We run the unnamed code with HSE06 on HfZn3Ga3 (R-3m) and change the share of Ga replaced by Al until the lattice parameter c lands on 14.30 Å, within 0.01 Å. Here the calculations cover 0, 33.3, 66.7 and 100 % and no other settings.

We begin with 100 %, which gives 14.19 Å. Starting at an end of the range, we get a value that is too low. That leaves one direction to search in. 66.7 % comes next and gives 14.25 Å.

A straight line through the last two runs hits the target at about 39 %. The nearest setting we can use is 33.3 %, and it gives 14.30 Å. Close enough: the result sits within the tolerance, so the search ends here.